The aim of this experiment is to find the shear strain between [110] and [001] at which NaTaO3 (cubic perovskite) has a mean nearest-neighbour distance of 2.131 Å, with a tolerance of 0.001 Å. The runs use vdW-DF-C09 in SIESTA 5.4.2. Within this protocol, a run can be made at each of 0, +1.5, +3 and +4.5 %, and at no setting outside this list.

Run 1 is made at 0 %. It gives 2.140 Å.

The value obtained at the extreme setting used first is too high. This leaves only the settings on one side to be examined, beginning with +3 %, for which the calculation gives 2.134 Å.

Assuming a straight-line dependence through the last two runs, the target would be met at about +4.5 %. At +4.5 %, the nearest available setting, the result is 2.131 Å.

That is within the tolerance, and no further run is needed.